Search among films with (100) faces by ionisation energy

Which of 14 films with (100) faces has an ionisation energy of 5.170 eV, within 0.100 eV? The ionisation energy is calculated for one candidate at a time with PBEsol in VASP.

From earlier calculations, the mean nearest-neighbour distance of every candidate is already known, as listed below.

```
candidate         crystal structure                    film  mean nearest-neighbour distance (Å)
NaMgAs(100)                  P4/nmm                  10.9 Å                                 2.72
AlGa2In2As5(100)               Imm2                   4.1 Å                                 2.45
Al2Ga2P3Cl3(100)                  –  10 Å, P at the surface                                 2.35
ZrO2(100)                         –  9 Å, Zr at the surface                                 2.06
Zn2GeSn2O8(100)                C2/m                  15.6 Å                                 1.94
BeO(100)                   P4_2/mnm                  11.5 Å                                 1.58
AlGaInN3(100)                  P2_1                  14.7 Å                                 1.93
AlGa4N5(100)                    I-4                   7.1 Å                                 1.87
Al5As3P2(100)                 I-4m2                   5.9 Å                                 2.39
Pb3TeSeS(100)                  I4mm                   6.5 Å                                 2.78
RuAsN(100)                   Pmn2_1                   5.7 Å                                 1.91
Mg3Zn2HgO6(100)                  C2                   4.9 Å                                 1.91
Ga3In2SbAs4(100)              I-4m2                   8.4 Å                                 2.52
Ca4SbPO(100)                   I4mm                   4.5 Å                                 2.50
```

Earlier results for films with (100) faces show that those with a larger mean nearest-neighbour distance mostly have a lower ionisation energy. This guides the choice of candidates.

Starting with Al2Ga2P3Cl3(100), the calculation gives 5.514 eV. With the value above the target, AlGa2In2As5(100) is tried next for its larger mean nearest-neighbour distance of 2.45 Å. The result is 5.126 eV. That is close enough to 5.170 eV, so the search stops after two runs.